Using VASP and mBJ, the band gap is calculated for candidates from a set of 10 crystals of space group Cm, one at a time, until a value within 0.1 eV of 3.9 eV is found. The crystal structures were relaxed beforehand with PBEsol. The mean atomic mass of each candidate is already known and is listed below.

| candidate | mean atomic mass (u) |
|---|---|
| Si5SnC6 | 28 |
| AlInO3 | 38 |
| Al3In3As2P4 | 58 |
| MgZn3Se2S2 | 55 |
| AlGa3O6 | 33 |
| MgCdS2 | 50 |
| Bi2Sb2Te5Se | 138 |
| Sc2Sn2Te4Se | 102 |
| MnZnTe2 | 94 |
| ScGa2InO6 | 40 |

The choice is guided by earlier results for crystals of space group Cm: in these, the band gap is mostly smaller where the mean atomic mass is higher.

1. The search begins with MnZnTe2, which gives 1.4 eV.
2. Below target. Selecting a lower mean atomic mass: AlInO3, mean atomic mass 38 u, result 3.9 eV.

The search is complete: the crystal sought has been identified after two runs.